The aim is the biaxial strain in the (100) plane at which Ba2TaGaO6 (P4/mmm) has a density of 7.347 g/cm³ (tolerance 0.020 g/cm³). Runs were done with MACE-MPA-0 in MACE 0.3.16. There are no runs outside -1.2, 0, +1.2 and +2.4 %, so intermediate settings cannot be checked.

The initial calculation at 0 % gives 7.458 g/cm³. The last value is too high, and stretching a crystal usually lowers its density. The next setting is therefore +2.4 %, with a result of 7.220 g/cm³. The last two runs, joined by a straight line, reach the target at roughly +1.1 %. At +1.2 %, the nearest possible setting, the result is 7.339 g/cm³. This meets the target within the tolerance. Total: three runs.